The target is a volume per atom of 19.77 Å³, within 0.80 Å³. The candidates are 15 crystals of space group P3_121. Each is calculated in turn with r2SCAN in GPAW 26.7.0. The following table shows the mean atomic mass for each candidate. These values are known in advance.

```
candidate,mean atomic mass (u)
GeS2,46
SiSe2,62
B2Se3,52
CdTe,120
Te,128
BeF2,16
S,32
SiO2,20
B2O3,14
TiO2,27
CdF2,50
GeSe2,77
AlPO4,20
HgTe,164
B2S3,24
```

We limit the rule to crystals of space group P3_121. For these, earlier results show that a higher mean atomic mass mostly means a larger volume per atom. The next candidate is chosen accordingly. The search begins with HgTe. It gives 32.17 Å³. The value is too high. We choose GeSe2, whose mean atomic mass is lower, at 77 u. It returns 27.32 Å³. This is too high. So a crystal with a lower mean atomic mass comes next. That is S, with a mean atomic mass of 32 u. It gives 26.88 Å³. Too high. The next candidate needs a lower mean atomic mass. We take B2O3, at 14 u. The result is 9.08 Å³. The last two results define a straight line. It reaches the target at a mean atomic mass of roughly 25 u. The nearest candidate left is B2S3, at 24 u, which gives 18.22 Å³. A linear estimate asks for a mean atomic mass of about 26 u. Of the remaining crystals, TiO2 is nearest, with 27 u. This gives 19.71 Å³. That is the crystal we wanted. The search took six runs.